Among 13 crystals that contain gallium, one is sought whose volume per atom is 15.21 Å³ within 0.60 Å³. Calculations with TPSS in VASP 6.6.1 are run on one candidate after another. The mean atomic mass of every candidate is already known and listed below.

| candidate | structure | mean atomic mass (u) |
|---|---|---|
| Ga3InN4 | P3m1 | 47.5 |
| SrGa2 | P6/mmm | 75.7 |
| GaBPN | P3m1 | 31.4 |
| LaGa2 | I4_1/amd | 92.8 |
| Al2GaN3 | P3m1 | 27.6 |
| AlGa2SbAs2 | I-4m2 | 73.0 |
| Ga2In4As3P3 | Cm | 76.4 |
| AlGa3P2N2 | P3m1 | 40.8 |
| GaP | rock salt | 50.3 |
| GaInN2 | R3m | 53.1 |
| GaP | zinc blende | 50.3 |
| GaIn2N3 | I4/mmm | 56.9 |
| Sc2GaInS6 | P-6m2 | 46.7 |

The choice is guided by earlier results for crystals that contain gallium. There, crystals with a higher mean atomic mass mostly had a larger volume per atom.

1. We start with Al2GaN3 and get 10.90 Å³.
2. That is below the target. A crystal with a higher mean atomic mass should help, so AlGa3P2N2 (40.8 u) is next, giving 15.56 Å³.

Found it after two runs. The search ends.